**Adjustment of pressure to reach a set band gap for HfSiC2 (P6_3mc)**

This search determined the pressure at which the band gap of HfSiC2 (P6_3mc) equalled 1.004 eV within 0.005 eV, using PBEsol in Quantum ESPRESSO. The available settings were limited to 0, 2.5, 5, 7.5 and 10 GPa, and no runs were made at other values.

The first run, at 2.5 GPa, gave 0.979 eV. Because the value was too low and the direction of change was not yet known, 7.5 GPa was tried next, with a result of 0.929 eV. From the last two runs, a linear estimate placed the target at roughly 0.0 GPa. The nearest setting available was 0 GPa, which gave 1.006 eV. With this value inside the tolerance, the search was complete after three runs.